Screening of crystals of space group Pm for a target shear modulus

This section searches 12 crystals of space group Pm for one with a shear modulus of 22.2 GPa to within 3.0 GPa, calculating the shear modulus of each candidate in turn with PET-OMAD-S in UPET 0.3.1. For each candidate, the volume per atom from earlier calculations is as follows.

| candidate | volume per atom (Å³) |
|---|---|
| Pd4SiGe3 | 15.488 |
| Ga3InSb2As2 | 26.898 |
| Mg2Hg2Te3Se | 32.350 |
| Mg2Zn2Te3Se | 28.947 |
| Zr3HfSi3Ge | 17.401 |
| Cd6Sn2TeSe7 | 23.870 |
| Al3SbAs3P | 22.928 |
| BaCaSb4 | 30.773 |
| Li2YSbTeSe3 | 23.689 |
| Hf6CN3 | 13.804 |
| BaSr3Br2N2 | 24.953 |
| HfSiGeN4 | 12.919 |

Earlier results for crystals of space group Pm show that those with a larger volume per atom mostly have a lower shear modulus. This guides the choice of candidates.

The first candidate is Cd6Sn2TeSe7. Its shear modulus comes out as 25.7 GPa. Since the result exceeds the target, the search turns to BaSr3Br2N2, whose volume per atom is larger, at 24.953 Å³. Its result is 25.7 GPa. The result is too high. Ga3InSb2As2, with a larger volume per atom of 26.898 Å³, follows and gives 27.2 GPa. With Ga3InSb2As2, the result moved away from the target instead of toward it. The volume per atom alone does not decide, and the search is continued. Since the result exceeds the target, the search turns to BaCaSb4, whose volume per atom is larger, at 30.773 Å³. Its result is 20.4 GPa. This meets the target within the tolerance, and the search among the crystals ends here.